# Identifying a crystal with a target maximum zone-centre phonon frequency without LO shift among crystals that contain hydrogen

The task was to identify which of 8 crystals that contain hydrogen has a maximum zone-centre phonon frequency without LO shift of 3236 cm⁻¹ within 1 cm⁻¹. The maximum zone-centre phonon frequency without LO shift was computed successively for individual candidates with HSE06+D3(BJ) in the unnamed plane-wave code. The bulk modulus of each candidate, known from earlier calculations, is listed in the following table.

| candidate | structure | bulk modulus (GPa) |
|---|---|---|
| SnAs2H22C16Br6F2 | P-1 | 9 |
| HgH4C3I2N | P-1 | 10 |
| PH13C16O2 | P-1 | 11 |
| HgH4C3NF2 | P-1 | 27 |
| PH2SeC8F3 | P-1 | 12 |
| PH2C8OF3 | P-1 | 11 |
| CuH12C4N20F2 | P4nc | 25 |
| TeH3C4 | P2_1/c | 11 |

The choice of candidates was guided by earlier results for crystals that contain hydrogen, in which a higher bulk modulus mostly goes with a higher maximum zone-centre phonon frequency without LO shift.

The calculation for CuH12C4N20F2, taken first, gives 3601 cm⁻¹. With the value above the target, the search moved to SnAs2H22C16Br6F2, a crystal with a lower bulk modulus (9 GPa), which gives 3236 cm⁻¹. With the tolerance met, this crystal is identified as the one sought.